### Target refractive index: a search among crystals of space group P4/nmm

Goal: find among 8 crystals of space group P4/nmm one with a refractive index of 2.109 within 0.030. Candidates are calculated one after another using LDA in Quantum ESPRESSO 7.5. Earlier calculations give the minimum direct gap for every candidate. These values are listed here.

| candidate | minimum direct gap (eV) |
|---|---|
| CaClF | 5.33 |
| KMgSb | 1.30 |
| LaClO | 3.85 |
| BaHI | 2.25 |
| LiHO | 4.23 |
| BaLiTeF | 2.48 |
| BaAgTeF | 1.56 |
| YClO | 4.70 |

The search relies on earlier results for crystals of space group P4/nmm. In these, the refractive index is mostly lower where the minimum direct gap is larger. The search starts with KMgSb, which gives 2.796. Too high. So the next pick has a larger minimum direct gap. LaClO, with 3.85 eV, gives 2.130. This is the crystal the search was for. The search ends.